At which pressure does the lattice parameter a of FeSe (Cmme) reach 5.01 Å, within 0.01 Å? This is answered with rev-vdW-DF2 calculations in VASP. The available settings are limited to 0, 1, 2 and 4 GPa.

First run, at 2 GPa: 5.04 Å.

The result so far is too high, and pressure usually shortens the lattice parameters. This points to 4 GPa, which gives 5.01 Å.

The result lies within tolerance. Total: two runs.